Here we search for the strain along [010] under uniaxial stress that gives RuSbS (P2_1/c) a volume per atom of 17.98 Å³, within 0.01 Å³. Each run is a calculation with PBEsol in VASP 6.6.1. The available settings are -0.75, 0, +0.75 and +1.5 %, and runs can only be done at these values.

For a start, we try 0 %, which gives 18.05 Å³. The current result is too high. We can use what we know, namely that stretching a crystal usually gives it more volume, to pick −0.75 % as the next setting. It gives 17.98 Å³. This falls within the tolerance, so the search is finished.